We are looking for a crystal among 12 crystals of four elements whose maximum zone-centre phonon frequency without LO shift is 794.56 cm⁻¹, to within 20.00 cm⁻¹. Each candidate is calculated with MACE-MPA-0 in MACE, one after the other. Below are the values of volume per atom for all candidates, as obtained in earlier calculations.

| candidate | structure | volume per atom (Å³) |
|---|---|---|
| CuAgAsS3 | Cc | 20.9 |
| ZnHgSeS | R3m | 25.3 |
| HfVWC2 | R3m | 12.0 |
| Sc2ZnGeO6 | P-6m2 | 11.7 |
| HfWMo2N4 | P3m1 | 10.6 |
| Eu2ZrTiO6 | P4/mmm | 13.6 |
| ZnCdSn2O4 | Pm | 16.4 |
| SiGe2SnO8 | C2/m | 9.9 |
| BaZr2PbO6 | Cmcm | 15.1 |
| MgTi4CoO8 | F-43m | 11.2 |
| TaCo3Ir3Mo | Amm2 | 13.5 |
| Ta2Au2P3Cl3 | Amm2 | 19.6 |

We let earlier results guide the search. For crystals of four elements, those with a larger volume per atom have mostly shown a lower maximum zone-centre phonon frequency without LO shift.

The search begins with TaCo3Ir3Mo, with a maximum zone-centre phonon frequency without LO shift of 210.21 cm⁻¹. That is too low, so the next candidate should have a smaller volume per atom. We chose SiGe2SnO8, whose volume per atom is 9.9 Å³, and it gives 792.24 cm⁻¹. We stop with SiGe2SnO8, whose result of 792.24 cm⁻¹ is close enough to 794.56 cm⁻¹. It took two runs.